Exercise: at which share of Zr replaced by Ti does the lattice parameter b of Zr2HfCN2 (I4mm) reach 4.61 Å, within 0.01 Å? We answer this with PBE calculations in VASP. Consider only 0, 25, 50, 75 and 100 %, since runs at any other setting are not possible here.

Start with 100 %. The result is 4.38 Å. The first value is too low, and it was obtained at an end of the range. Only one direction is left. Setting 50 % gives 4.50 Å.

From the last two runs, a linear estimate gives 4 %. The run at the nearest setting, 0 %, yields 4.61 Å. The value is accepted. In total, three runs were made.